The question addressed here was at which strain along [001] under uniaxial stress the mean nearest-neighbour distance of Zn6Al3GaO12 (Cm) would equal 1.9493 Å to within 0.0005 Å. It was answered with MACE-MPA-0 calculations in MACE 0.3.16. The grid of settings comprised -2, -1, 0, +1 and +2 % only.

The initial setting was 0 %, giving 1.9526 Å. The value obtained so far was too high. Since stretching a crystal usually moves its atoms apart, the next run used -1 %, which gave 1.9492 Å.

This agreed with the target of 1.9493 Å within the tolerance, and no more runs were needed after two runs. An interpolation of the results indicated that exactly 1.9493 Å would be obtained at roughly -0.97 %.